Target: density of states near the Fermi level of 0.293 states/eV per atom (tolerance 0.040 states/eV per atom). Candidates: 14 films that contain tungsten. Method: PBEsol, the unnamed code, one candidate per run. The mean nearest-neighbour distance of each candidate is known from earlier calculations:

```
candidate         crystal structure                    film  mean nearest-neighbour distance (Å)
TiWC2(11-20)                   R-3m                   6.1 Å                                2.053
Ta4WMo5(110)                 P4/mmm                   4.5 Å                                2.607
CoW(11-20)                  WC type                   6.7 Å                                2.466
WO2(001)                     rutile                   9.3 Å                                1.950
VWMo3C5(010)                      –  14 Å, V at the surface                                2.117
TiW2(100)                      Fmmm                   7.8 Å                                2.582
WMo8(100)                    I4/mmm                   9.4 Å                                2.625
Ta2Nb3WC3(11-20)                  –   9 Å, W at the surface                                2.116
HfWN2(11-20)                  P-6m2                   7.3 Å                                2.105
NbWO4(100)                        –  10 Å, O at the surface                                1.955
TiWPC(11-20)                    R3m                   6.3 Å                                2.161
Zr3TiW2C6(11-20)                  –  9 Å, Ti at the surface                                2.142
Ti2Ta5W5Mo3(100)                  –  8 Å, Ti at the surface                                2.614
TaW6(001)                      C2/m                  14.0 Å                                2.671
```

Trend used for selection, valid for films that contain tungsten: a larger mean nearest-neighbour distance usually goes with a higher density of states near the Fermi level, according to earlier results.

1. The search starts with Ta2Nb3WC3(11-20), which gives 0.743 states/eV per atom.
2. This is too high, so a crystal with a smaller mean nearest-neighbour distance is next: WO2(001), with 1.950 Å. It gives 0.313 states/eV per atom.

With 0.313 states/eV per atom, WO2(001) meets the target of 0.293 states/eV per atom after two runs.